## A numerical search through crystals that contain yttrium for a wanted density of states near the Fermi level

Aim: a crystal among 9 crystals that contain yttrium with a density of states near the Fermi level of 1.927 states/eV per atom, within 0.020 states/eV per atom. Method: PBE in ABINIT 10.8.3, one candidate at a time.

Earlier calculations give the following mean nearest-neighbour distance for the candidates.

| candidate | structure | mean nearest-neighbour distance (Å) |
|---|---|---|
| LuYCuOs | F-43m | 2.9461 |
| YGe2Pb2 | P-3m1 | 2.8979 |
| YAl3 | Fm-3m | 2.9647 |
| YNb | CsCl type | 3.1279 |
| Li2Y2MgSn | P-6m2 | 2.9464 |
| YAg3 | Fm-3m | 3.0015 |
| YSe | rock salt | 2.8851 |
| YAl2Ge2 | P-3m1 | 2.6456 |
| YNi2B2C | I4/mmm | 1.8614 |

Guide for the search: among crystals that contain yttrium, earlier results show that a larger mean nearest-neighbour distance mostly comes with a higher density of states near the Fermi level. I begin with YAl3 and obtain a density of states near the Fermi level of 0.609 states/eV per atom. Since the result falls short of the target, I choose YNb, with a larger mean nearest-neighbour distance of 3.1279 Å. It yields 1.940 states/eV per atom. This is the crystal sought. The search is complete.